Goal: find the pressure at which the volume per atom of Si2N2O (Cmc2_1) reaches 10.702 Å³, within 0.070 Å³. Calculated with PBEsol in VASP 6.6.1. We can compute at 0, 4, 8 and 12 GPa and at no other settings.

Run 1, at 8 GPa, gives 11.133 Å³.

12 GPa is next, because pressure lowers the volume per atom and the value so far is too high. It gives 10.681 Å³.

The result is within the tolerance. The search is finished after two runs.

For exactly 10.702 Å³, interpolation gives about 11.81 GPa.